## Targeting a given degree of spin polarisation near the Fermi level within crystals that contain zinc

To find a crystal with a degree of spin polarisation near the Fermi level of 48.24 % within 1.00 % among 11 crystals that contain zinc, candidates are calculated one after another with LDA in Quantum ESPRESSO.

Known values of mean atomic mass for the candidates are as follows.

```
candidate    structure  mean atomic mass (u)
Mn6ZnAuN2       P4/mmm                 62.00
Mn6ZnCuN2       P4/mmm                 48.66
MnZnTe2           Pnnm                 93.88
Mn6ZnInN2       P4/mmm                 53.78
Mn6ZnAgN2       P4/mmm                 53.09
MnZn3       Cu3Au type                 62.77
ZnNiPd2           Pmm2                 84.23
NaMn6ZnN2       P4/mmm                 44.60
MnZn3Be3Co       P-4m2                 42.13
MnZn2Ni         P4/mmm                 61.10
Mn6ZnGaN2        Fm-3m                 49.27
```

Among crystals that contain zinc, a higher mean atomic mass mostly goes with a higher degree of spin polarisation near the Fermi level, according to earlier results. The search uses this trend to pick the next candidate.

ZnNiPd2 comes first and gives 31.29 %. A value that is too low calls for a higher mean atomic mass, so MnZnTe2, whose mean atomic mass is 93.88 u, is calculated next, giving 48.11 %. With this result the crystal sought is found, and no further candidates are examined.